This section looks for the share of Sn replaced by Ge that brings the volume per atom of VSnH (P-6m2) to 11.3 Å³ within 0.1 Å³. Each run is a PBEsol calculation in VASP. The settings we are able to run are 0, 25, 50, 75 and 100 %, and no others.

Starting at 25 %, we obtain 11.8 Å³.
Since the value is too high and one run gives no direction, we try 75 % next, which gives 10.8 Å³.
From the last two runs, a linear estimate puts the target at roughly 50 %. We run at 50 %, as close as we can get, and obtain 11.3 Å³.
This is within the tolerance of the target, so the search stops here.